# Tuning the uniaxial stress of LaB6 (Pm-3m) by strain along [001] under uniaxial stress

Using UPET 0.3.1 with PET-OMat-S, we searched for the strain along [001] under uniaxial stress that brought the uniaxial stress of LaB6 (Pm-3m) to -3.64 GPa, within a tolerance of 0.70 GPa. Only the settings -1.5, -0.75, +0.75 and +1.5 % were available for the calculations.

We started at -1.5 % and obtained -6.96 GPa. The value obtained so far was too low. Since more stretching needs more tensile stress, the search moved to -0.75 %, which gave -3.32 GPa. At -0.75 %, the -3.32 GPa obtained met the target. The search required two runs. From interpolation between the runs, the exact target of -3.64 GPa was estimated at about -0.816 %.